## Selecting from films with (11-20) faces by their surface energies

Which of 10 films with (11-20) faces has a surface energy of 1.3 J/m², within 0.1 J/m²? To find out, the surface energy is calculated with MACE-MPA-0 in MACE for one candidate at a time.

For every candidate the mean nearest-neighbour distance is already known from earlier calculations. The table below collects these values.

| candidate | crystal structure | film | mean nearest-neighbour distance (Å) |
|---|---|---|---|
| Ni2Ge(11-20) | P6_3/mmc | 7.9 Å | 2.39 |
| Nb2CN(11-20) | R-3m | 9.4 Å | 2.13 |
| MgZnO2(11-20) | R-3m | 6.1 Å | 2.02 |
| SnSe2(11-20) | P6_222 | 10.0 Å | 2.55 |
| TaSiC2(11-20) | P6_3mc | 4.8 Å | 1.89 |
| GaBiO3(11-20) | R3c | 11.0 Å | 1.95 |
| SiGePbC(11-20) | P3m1 | 7.6 Å | 2.07 |
| GaInSbAs(11-20) | P3m1 | 4.4 Å | 2.54 |
| MgCd2Te3(11-20) | P3m1 | 7.0 Å | 2.80 |
| MoSiC2(11-20) | R3m | 6.2 Å | 1.88 |

In the search that follows, one guide is the trend seen earlier for films with (11-20) faces: where the mean nearest-neighbour distance is larger, the surface energy is mostly lower.

We begin with TaSiC2(11-20), which gives 1.8 J/m². The result lies above the target. The next candidate therefore has a larger mean nearest-neighbour distance, namely Nb2CN(11-20) at 2.13 Å, and gives 2.1 J/m². Contrary to the rule of thumb, Nb2CN(11-20) lies further from the target than the previous candidate. The mean nearest-neighbour distance alone does not decide the outcome, and the search goes on. Since the value exceeds the target, the search moves to GaInSbAs(11-20), whose mean nearest-neighbour distance of 2.54 Å is larger. Its result is 0.4 J/m². A straight line through the last two results puts the target at a mean nearest-neighbour distance of about 2.32 Å. Of the crystals left, Ni2Ge(11-20) comes nearest, at 2.39 Å, and gives 1.3 J/m². That matches the target of 1.3 J/m² within the tolerance, so this is the crystal that was looked for.